**Search for a specified mean nearest-neighbour distance in crystals of four elements**

Using MACE-MPA-0 in MACE 0.3.16, we calculate the mean nearest-neighbour distance of 10 crystals of four elements one by one until a value of 2.372 Å, within 0.030 Å, is found. The candidates and their known mean atomic mass are as follows.

```
candidate,structure,mean atomic mass (u)
BaAl2SiPb,P3m1,85
MgSc6CdC2,Fm-3m,43
SrMgTeSe,R3m,80
In3Au3Sb2N2,P4mm,121
Cu4Sn4AsP3,P-43m,75
Mg4SiSnO8,F-43m,27
HfTi2VO8,Pmmm,38
Ba2CaTi3O9,Amm2,40
NbCo3Ir3Mo,Pm,118
Sr2Zr2Se5O,Amm2,77
```

Among crystals of four elements, a higher mean atomic mass mostly goes with a larger mean nearest-neighbour distance, according to earlier results. The search uses this trend.

The calculation begins with Mg4SiSnO8 and yields 1.891 Å.

Since the result falls short of the target, the next candidate has a higher mean atomic mass. This is Cu4Sn4AsP3 (75 u), which gives 2.711 Å.

This is above the target, so a crystal with a lower mean atomic mass is next: MgSc6CdC2, with 43 u. It gives 2.472 Å.

Linear estimation from the last two results points to a mean atomic mass of about 30 u. We take HfTi2VO8, whose mean atomic mass of 38 u is the closest available, and obtain 1.976 Å.

The value is too low. We therefore turn to Ba2CaTi3O9, whose mean atomic mass is higher at 40 u, and obtain 2.047 Å.

The search ended without a match. The results so far and the rule that guided the search place the wanted crystal at a mean atomic mass between 40 u and 43 u, but none of the untried candidates falls in that range. The closest value came from MgSc6CdC2, at 2.472 Å.